The search looks among 14 crystals that contain chromium for one with a formation energy of -2.0582 eV/atom, to within 0.0900 eV/atom. Candidates are calculated one after the other with r2SCAN in VASP. The candidates and their mean nearest-neighbour distance, as found in earlier calculations, are as follows.

| candidate | structure | mean nearest-neighbour distance (Å) |
|---|---|---|
| Cr3Si | Pm-3n | 2.3020 |
| CrMoSi2 | P2_1 | 2.3633 |
| Sr2CrGeO6 | Fm-3m | 2.0588 |
| CrTeO6 | P4/mbm | 1.8382 |
| VCrB2 | P-1 | 1.9722 |
| Nb2Cr2CN | P4mm | 2.0697 |
| ScCr2 | P6_3/mmc | 2.6140 |
| CrW3O12 | Cm | 1.7565 |
| Cr4BC | I422 | 2.1466 |
| Nb2CrMoN2 | P4mm | 2.1269 |
| Cr5SiB2 | I4/mcm | 2.1114 |
| NbCrN2 | P-6m2 | 2.1101 |
| Na2CrO4 | Cmcm | 1.8406 |
| Cr5Mo3 | P4/mmm | 2.5460 |

For crystals that contain chromium, earlier results suggest that the formation energy is mostly higher where the mean nearest-neighbour distance is larger. The choice of candidates follows this trend.

1. The first candidate is VCrB2, with a formation energy of -0.6516 eV/atom.
2. The result is above the target. The next candidate, CrW3O12, has a smaller mean nearest-neighbour distance of 1.7565 Å and gives -2.0643 eV/atom.

With this result the target is met, and the search among the crystals is complete.